# Search for the biaxial strain in the (10-10) plane that gives NiPd (WC type) the wanted volume per atom

For NiPd (WC type), the biaxial strain in the (10-10) plane was sought at which the calculated volume per atom equals 13.025 Å³ within 0.020 Å³. All runs used PBEsol in Quantum ESPRESSO 7.5. Runs are restricted to 0, +0.75, +1.5 and +2.25 %.

At +0.75 %, the initial value is 12.883 Å³.

The value obtained so far is too low. Since stretching a crystal usually gives it more volume, the next run uses +1.5 %, which gives 12.980 Å³.

Since the previous step helped but fell short, +2.25 % is tried next and gives 13.076 Å³.

For the neighbouring settings +1.5 % and +2.25 %, the results lie on either side of 13.025 Å³, yet neither is close enough. The search therefore ends without a match. The nearest result, 12.980 Å³, belongs to +1.5 %, and a linear estimate puts the target at about +1.85 %.